The effective electron mass of crystals of space group P-4m2 and the choice of a candidate

Which of 8 crystals of space group P-4m2 has an effective electron mass of 1.780 mₑ, within 0.040 mₑ? The effective electron mass is calculated with r2SCAN in GPAW, one candidate at a time. Earlier calculations give the band gap of each candidate, listed below.

\begin{tabular}{lr}
\hline
candidate & band gap (eV) \\
\hline
GePbC2 & 0.56 \\
TiSiC2 & 0.83 \\
ZnCdO2 & 0.34 \\
ZrHf3O8 & 4.97 \\
InBN2 & 1.14 \\
Hf4Ti2SiGeO16 & 4.31 \\
ZnBeS2 & 3.53 \\
YGaP2 & 0.53 \\
\hline
\end{tabular}

The choice is guided by earlier results for crystals of space group P-4m2: in these, a larger band gap mostly accompanies a larger effective electron mass.

The search begins with YGaP2. Its effective electron mass is calculated as 0.392 mₑ. This is too low, so a crystal with a larger band gap is taken next: Hf4Ti2SiGeO16, whose band gap is 4.31 eV. It gives 1.766 mₑ. Hf4Ti2SiGeO16 meets the target with 1.766 mₑ, after two runs.